**Finding the share of O replaced by S that gives LiNO3 (R-3c) a chosen band gap**

We want to find the share of O replaced by S at which LiNO3 (R-3c) has a band gap of 0.5 eV, give or take 0.2 eV. To do so, we run calculations with HSE06 in the unnamed plane-wave code. Before these calculations, each structure was relaxed with another method, LDA. It helps to keep in mind that the calculations cover just 0, 16.7, 50 and 100 %, and nothing beyond these settings.

The search opens at 100 %, with a result of 0.0 eV. The first run already used a setting at one end of the available range, and its result came out too low. That leaves only settings on one side to try, so the next run uses 16.7 %. It gives 2.6 eV. Since the runs at 16.7 % and 100 % bracket the target, we try 50 %, which lies between them, and get 1.2 eV. The target of 0.5 eV falls in the gap between two neighbouring settings, 50 % and 100 %. Both results stay outside the tolerance, so no setting qualifies. The best available is 100 %, giving 0.0 eV, while a straight-line estimate between the two points to about 79 %.